Among 10 crystals of the Cu3Au type that contain titanium, one with a Grüneisen parameter of 1.198 (tolerance 0.040) is sought. Candidates are calculated one after the other with PBEsol in VASP. The following table lists the bulk modulus of each candidate, taken from earlier calculations.

| candidate | bulk modulus (GPa) |
|---|---|
| TiPd3 | 208.3 |
| HfTi3 | 111.8 |
| Hf3Ti | 109.7 |
| TiIr3 | 328.1 |
| Ti3Al | 120.2 |
| Zr3Ti | 100.2 |
| TiZn3 | 115.0 |
| TiRh3 | 260.7 |
| TiAl3 | 112.1 |
| ZrTi3 | 108.6 |

In earlier results for crystals of the Cu3Au type that contain titanium, crystals with a higher bulk modulus were mostly found to have a larger Grüneisen parameter. This is taken into account when selecting the next candidate. The search begins with TiPd3. Its calculated Grüneisen parameter is 2.295. To bring the value down, we go to a lower bulk modulus. The candidate Zr3Ti, at 100.2 GPa, gives 1.137. From a linear estimate through the last two results, the target lies near a bulk modulus of 105.9 GPa. The closest remaining candidate is ZrTi3, at 108.6 GPa, which gives 1.198. This crystal is the one sought, and the search ends with three runs in total.